Among 8 films that contain calcium, one is sought whose band gap equals 1.16 eV to within 0.20 eV. Candidates are calculated one by one with r2SCAN+rVV10 in the unnamed code. Earlier calculations provide the following mean nearest-neighbour distance for the candidates.

```
candidate         crystal structure    film  mean nearest-neighbour distance (Å)
Ca4P2O(100)                  I4/mmm   9.0 Å                                 2.52
BaSrCa2Sb2O(100)               I4mm  12.0 Å                                 2.76
Ca4As2O(100)                 I4/mmm   4.5 Å                                 2.56
CaSnO3(11-20)                   R-3  11.0 Å                                 2.08
CaClF(11-20)               P6_3/mmc   3.9 Å                                 2.37
Ca2PtO4(100)                   Pbam   5.7 Å                                 2.07
CaF2(110)                  fluorite   3.8 Å                                 2.22
Sr2Ca2BiSbO(100)               I4mm   7.1 Å                                 2.73
```

In earlier results for films that contain calcium, the mean nearest-neighbour distance and the band gap mostly move in opposite directions: a larger mean nearest-neighbour distance comes with a smaller band gap. The search uses this. The first candidate is BaSrCa2Sb2O(100). Its band gap comes out as 0.00 eV. This is too low, so a crystal with a smaller mean nearest-neighbour distance is next: Ca4As2O(100), with 2.56 Å. It gives 1.23 eV. This is the crystal sought. The search ends after two runs.